The task is to find the biaxial strain in the (001) plane at which Sn (diamond) has a volume per atom of 35.69 Å³, to within 0.04 Å³. The calculations use r2SCAN in VASP 6.6.1. Keep in mind that runs exist only for -1, -0.5, 0, +0.5 and +1 %, so the answer must be one of these settings.

The search starts at 0 %, and the value there is 35.42 Å³. Because stretching a crystal usually gives it more volume, a result that is too low tells us which side to search on. The next run uses +0.5 % and gives 35.60 Å³. The last step went the right way but not far enough, so the next run goes further, to +1 %. It gives 35.79 Å³. Here the target falls in a gap. The results for the neighbouring settings +0.5 % and +1 % lie on either side of 35.69 Å³, and neither is within the tolerance. The nearest is +0.5 %, which gives 35.60 Å³. A linear estimate between the two places the target at roughly +0.74 %.